**Finding the strain along [001] under uniaxial stress at which Ta2WMo2 (Fmmm) attains a chosen transverse strain**

I sought the strain along [001] under uniaxial stress at which the transverse strain of Ta2WMo2 (Fmmm) reaches 0.278 % within 0.060 %, using PET-OMAD-S calculations in UPET 0.3.1. Calculations can be carried out only at the following settings: -1.6, -0.8, +0.8 and +1.6 %.

I started the search at -1.6 %, which gave 0.597 %. It is known that a crystal that is stretched in one direction usually shrinks across it. As my value so far was too high, I moved to +0.8 %, where the calculation gave -0.295 %. From a linear estimate through the last two points, the target should lie at roughly -0.74 %. I chose -0.8 % as the nearest available setting, which gave 0.292 %. This is close enough to 0.278 % to fall within the tolerance, so no further runs were needed.